For NaI (rock salt), we look for the strain along [111] under uniaxial stress that gives a band gap of 3.50 eV (within 0.01 eV). Calculations with PBEsol in GPAW will tell us. The available settings are -4.5, -3, -1.5 and 0 %. No values in between can be computed here.

The first run is at 0 %. It gives 3.61 eV. The first run sat at the edge of the available settings. Its result was too high, so every remaining candidate lies on one side. We try -3 % and get 3.50 eV. This is close enough to the target of 3.50 eV. We stop here.